This entry searches 10 crystals that contain zinc for one with a transverse speed of sound of 1.78 km/s, allowing 0.01 km/s. I calculate candidates in turn with bond-order, using LAMMPS 22 Jul 2025. The mean nearest-neighbour distance of each candidate is known from earlier calculations and is listed below.

\begin{tabular}{lrr}
\hline
candidate & structure & mean nearest-neighbour distance (Å) \\
\hline
ZnCd3Te4 & P-43m & 2.71 \\
ZnCd4Te5 & Imm2 & 2.73 \\
ZnCd2Te3 & Cm & 2.69 \\
ZnCdTe2 & P3m1 & 2.67 \\
Zn5CdTe6 & P31m & 2.62 \\
ZnCdTe2 & I-42d & 2.67 \\
ZnCdTe2 & R3m & 2.66 \\
ZnTe & wurtzite & 2.61 \\
ZnCd2Te3 & Cmc2\_1 & 2.69 \\
ZnCdTe2 & P-4m2 & 2.67 \\
\hline
\end{tabular}

For crystals that contain zinc, earlier results suggest that a larger mean nearest-neighbour distance mostly goes with a lower transverse speed of sound, and the choice of candidates follows this.

First candidate: ZnCd4Te5, with a transverse speed of sound of 1.74 km/s.

The result is below the target. I turn to a crystal with a smaller mean nearest-neighbour distance, ZnCd2Te3 (Cm) (2.69 Å), which gives 1.78 km/s.

This is the crystal that was looked for, so the search ends here.